The aim is to find the biaxial strain in the (001) plane at which Sr2RuO4 (I4/mmm) has a strain normal to the plane of 1.058 % (tolerance 0.100 %). Calculations were run with PBE in Quantum ESPRESSO. The available settings are limited to -1.6, -0.8, +0.8 and +1.6 %.

Run 1 is at -0.8 % and gives 0.529 %.

The value so far is too low. Since a crystal that is stretched in a plane usually gets thinner across it, the next run used -1.6 %, which gave 1.018 %.

This meets the target within the tolerance, and the search finished after two runs.